Task: find the share of Be replaced by Zn that brings the mean nearest-neighbour distance of Be (hcp) to 2.58 Å (tolerance 0.01 Å). Method: PBEsol, program: GPAW. The calculations are restricted to the settings 0, 33.3, 50, 83.3 and 100 %.

At 100 %, the first run yields 2.61 Å. The first run used a setting at one end of the range, and its value was too high. Only settings on one side remain, so the next run uses 83.3 %. It gives 2.58 Å. The tolerance is met, so no further run is needed.